### Tuning the electron affinity of In2AsP (I-42d) by varying the thickness of a film with (110) faces

Using GPAW 26.7.0 with PBE, we search for the thickness of a film with (110) faces at which the electron affinity of In2AsP (I-42d) equals 4.10 eV within 0.04 eV. The set of available settings is limited to 4.3, 8.6, 12.9 and 17.2 Å.

Starting at 4.3 Å, we obtain 3.57 eV. At the extreme setting the value is too low. With no setting further out to try, the search has to continue on the opposite side, and 12.9 Å is the next candidate. Its result is 4.28 eV. With the target bracketed by the runs at 4.3 Å and 12.9 Å, the next choice is 8.6 Å. This gives 4.08 eV. As this falls within the tolerance, we stop the search, having made three runs in total.